For ScAlN2 (P4/mmm), we look for the thickness of a film with (110) faces at which the band gap comes to 1.17 eV, within 0.01 eV. Each run is a calculation with LDA in SIESTA. Calculations are available only at the following settings: 6.4, 8.5, 10.7 and 12.8 Å.

The search begins at 6.4 Å, where the result is 1.23 eV. Since the first run already sat at one end of the range of settings and its value was too high, the remaining candidates all lie on one side of it. Of these, 8.5 Å comes next, and it gives 1.17 eV. With this, the target of 1.17 eV is met within the tolerance, and the search is complete.